Matching a required volume per atom within a set of crystals that contain bromine

The search covers 13 crystals that contain bromine and stops at one whose volume per atom is 34.28 Å³, within 0.70 Å³. Calculations use PET-OMAD-S in UPET, one candidate per run. For all candidates, the mean atomic mass is known beforehand:

```
candidate    structure  mean atomic mass (u)
Ca2AsBr           R-3m                    59
Zn2PBr            P3m1                    60
CsRbSnI4Br2      I-4m2                   112
In2IBr              Cm                   109
Ag2SnBr6         Fm-3m                    90
Li3AgBr4         Pm-3m                    56
K2TiBr2Cl4        Imm2                    48
NaCuBr2           R-3m                    62
K5Br2Cl3          R-3m                    46
Tl2BrCl           Imma                   131
Cs3LuBr3Cl3        R3m                    92
RbAg3Br4         Pm-3m                    91
Rb4BrF3          Pm-3m                    60
```

In crystals that contain bromine, the volume per atom is mostly larger when the mean atomic mass is higher, as earlier results show. The search uses this trend to pick candidates.

The first candidate is Ca2AsBr, with a volume per atom of 27.35 Å³.

With the value too low, Ag2SnBr6 follows, with a higher mean atomic mass of 90 u. It yields 28.51 Å³.

To raise the result, the search moves to a higher mean atomic mass, choosing CsRbSnI4Br2 (112 u). Its result is 39.78 Å³.

The linear estimate from the last two results is a mean atomic mass of about 101 u. The closest remaining candidate is In2IBr, with 109 u. It gives 32.56 Å³.

Result of the search: no match. Over four runs, the computed values together with the search rule have placed the expected mean atomic mass between 109 u and 112 u, and no untried candidate is in that range. The closest value obtained is 32.56 Å³ for In2IBr.